I want to find which of 8 crystals that contain sodium has a Fermi velocity of 0.95 ×10⁵ m/s, within 0.05 ×10⁵ m/s. I calculate the Fermi velocity for one candidate at a time with LDA in GPAW. I used structures relaxed beforehand with PBEsol.

The table below gives the mean atomic mass of each candidate, which I already had.

```
candidate	structure	mean atomic mass (u)
NaCdO2	P4/mmm	42
NaCdO2	R-3m	42
NaPbO2	P4/mmm	66
NaCaO2	P4/mmm	24
NaVS2	R3m	35
NaLiO2	P4/mmm	15
Na2AgN	P4/mmm	42
NaS	zinc blende	28
```

For crystals that contain sodium, earlier results suggest that when the mean atomic mass is higher, the Fermi velocity is mostly higher as well. That guides my next pick.

First run: Na2AgN, with a Fermi velocity of 2.36 ×10⁵ m/s. Above target. Next candidate: NaVS2, mean atomic mass 35 u, which is lower. It gives 0.93 ×10⁵ m/s. NaVS2 meets the target with 0.93 ×10⁵ m/s, after two runs.